### Searching crystals of space group Imm2 that contain nitrogen for a given longitudinal speed of sound

The task is to pick from 12 crystals of space group Imm2 that contain nitrogen the one whose longitudinal speed of sound comes within 0.1 km/s of 6.4 km/s. Calculations with PET-OMAD-S in UPET 0.3.1 are run for one candidate at a time. Each candidate is listed below together with its mean atomic mass, which is known beforehand.

```
candidate    mean atomic mass (u)
Zr3Hf3N8                       66
Ta4NbWC2N4                     90
Zr4HfCN4                       61
Al2GaP2N                       33
YSc3InN5                       41
Ga3In2As3N2                    69
TiVW2N2                        82
Zr8Te3SeN8                     65
B3P2N                          18
ZrHf2Ti2N5                     61
LuScInN3                       63
Ti2WCN2                        53
```

Earlier results for crystals of space group Imm2 that contain nitrogen show that mean atomic mass and longitudinal speed of sound mostly move in opposite directions, so that a higher mean atomic mass tends to go with a smaller value of longitudinal speed of sound. We use this to guide the choice among the candidates.

The first candidate is Zr4HfCN4, and its longitudinal speed of sound comes out as 7.0 km/s. Since the result is too high, we choose Ga3In2As3N2, whose mean atomic mass of 69 u is higher. The calculation gives 4.8 km/s. A linear estimate from the last two points places the target at a mean atomic mass of roughly 63 u. We therefore take LuScInN3 (63 u), the nearest of those left, and obtain 6.4 km/s. This is the crystal we were looking for, and it took three runs to find it.